Among 13 crystals of space group Fm-3m, a crystal with a density of states near the Fermi level of 0.50 states/eV per atom is sought, with a tolerance of 0.03 states/eV per atom. Each candidate is calculated in turn, using TPSS in VASP. The geometries used here come from an earlier relaxation with r2SCAN. Each candidate's mean atomic mass is already available. The values are given below.

\begin{tabular}{lr}
\hline
candidate & mean atomic mass (u) \\
\hline
HfTiBr6 & 88.22 \\
Sr2HfFeO6 & 50.56 \\
Au3Si & 154.75 \\
Rb2PbClF6 & 52.76 \\
CoWPb2O6 & 75.32 \\
Na2PbClF6 & 40.26 \\
K2PbClF6 & 43.48 \\
Ba2MgWS6 & 67.52 \\
Ba2CoWO6 & 61.34 \\
CdAu3 & 175.83 \\
Cs2PbClF6 & 62.25 \\
HfTiF6 & 42.54 \\
La2TiCoO6 & 48.06 \\
\hline
\end{tabular}

Earlier results for crystals of space group Fm-3m show that those with a higher mean atomic mass mostly have a lower density of states near the Fermi level. This guides the choice of candidates.

The first candidate is Sr2HfFeO6. Its density of states near the Fermi level comes out as 0.39 states/eV per atom.

A result that is too low calls for a lower mean atomic mass. The candidate Na2PbClF6 has 40.26 u. It yields 0.82 states/eV per atom.

Line through the last two results: mean atomic mass ≈ 47.93 u. Nearest candidate left is La2TiCoO6 at 48.06 u. It gives 0.51 states/eV per atom.

The result meets the target of 0.50 states/eV per atom within the tolerance. This crystal is the one sought, and the search ends after three runs.